This page tracks a search among 10 point defects in crystals that contain indium. The goal is a substitution energy of 4.6 eV, give or take 0.2 eV. Candidates are calculated one by one with MACE-MPA-0 in MACE 0.3.16.

The change in volume per atom of every candidate is already known from earlier calculations. Here they are.

```json
[
  {"candidate": "Al5InN6", "crystal structure": "P3m1", "defect": "Si-doped, cell of 48 atoms", "change in volume (%)": 2.4},
  {"candidate": "Al2In5Sb3As4", "crystal structure": "R3m", "defect": "Ga-doped, cell of 42 atoms", "change in volume (%)": 0.3},
  {"candidate": "InAgAu3", "crystal structure": "P3m1", "defect": "Sn-doped, cell of 30 atoms", "change in volume (%)": 0.2},
  {"candidate": "Al2InAsP2", "crystal structure": "P3m1", "defect": "Se-doped, cell of 24 atoms", "change in volume (%)": 0.2},
  {"candidate": "Zr3In2Ag3", "crystal structure": "Pmm2", "defect": "Zn-doped, cell of 32 atoms", "change in volume (%)": -1.3},
  {"candidate": "In2AsP", "crystal structure": "R3m", "defect": "Ga-doped, cell of 28 atoms", "change in volume (%)": -1.5},
  {"candidate": "InN", "crystal structure": "wurtzite", "defect": "Ga-doped, cell of 36 atoms", "change in volume (%)": -1.8},
  {"candidate": "Y6ScInN8", "crystal structure": "C2/m", "defect": "Ba-doped, cell of 32 atoms", "change in volume (%)": 3.4},
  {"candidate": "InAlN2", "crystal structure": "I-42d", "defect": "Pb-doped, +1.2% biaxial strain in the (001) plane, cell of 32 atoms", "change in volume (%)": 1.1},
  {"candidate": "AlGa3In4N8", "crystal structure": "P3m1", "defect": "Zn-doped, cell of 48 atoms", "change in volume (%)": -1.1}
]
```

In earlier results for point defects in crystals that contain indium, candidates whose change in volume per atom is larger mostly have a substitution energy that is higher. We rely on this when choosing.

Candidate 1 is Ba-doped Y6ScInN8. It gives 5.0 eV. Since the value is too high, we look for a smaller change in volume per atom. Si-doped Al5InN6 has 2.4 %. It gives 4.6 eV. This crystal meets the target of 4.6 eV within the tolerance. We stop here, after two runs.